We have 12 crystals that contain silver and want one with a band gap of 2.14 eV, give or take 0.10 eV. The band gap is calculated with GLLB-SC, using GPAW 26.7.0, for one crystal at a time. Keep in mind that the structures were not relaxed with the same method: the relaxation was done with PBE. The mean atomic mass of all candidates is known beforehand and is given in the table.

| candidate | structure | mean atomic mass (u) |
|---|---|---|
| K2AgBi | Cmcm | 99 |
| Cu3AgBr4 | P-43m | 77 |
| AgBr | rock salt | 94 |
| In2Ag4BrCl5 | P3m1 | 77 |
| LiAgGeS3 | P2_1 | 47 |
| K2AlAgCl6 | Fm-3m | 43 |
| LiAgF2 | I-42d | 38 |
| BaAg2SnS4 | I222 | 75 |
| Cs2YAgCl6 | Fm-3m | 68 |
| LiTa2AgO6 | Cmmm | 57 |
| AlAgO2 | R-3m | 42 |
| TaAgO3 | P4/mbm | 67 |

We can use what is known about crystals that contain silver. In earlier results, those with a higher mean atomic mass mostly had a smaller band gap, and we choose the next candidate accordingly. Our first calculation is for LiAgF2, with a result of 3.80 eV. Since we are above the target, we move to a higher mean atomic mass. The candidate is LiTa2AgO6 (57 u), and it gives 4.02 eV. Here the rule of thumb fails: LiTa2AgO6 takes us further from the target. The mean atomic mass alone does not decide the result, but we continue. Since we are above the target, we move to a higher mean atomic mass. The candidate is Cu3AgBr4 (77 u), and it gives 2.07 eV. This result agrees with 2.14 eV within the tolerance, and the search ends with this crystal after three runs.